Search for the biaxial strain in the (0001) plane that brings the volume per atom of AlIn3O6 (R3) to 12.09 Å³, within 0.02 Å³, using PBE calculations in VASP. Possible settings for the runs: -1.6, -0.8, 0, +0.8 and +1.6 % only.

First run at -0.8 %: 11.86 Å³. As the value is too low and stretching a crystal usually gives it more volume, the search moves to +0.8 %. This gives 12.08 Å³. Inside the tolerance, so search finished. Total: two runs.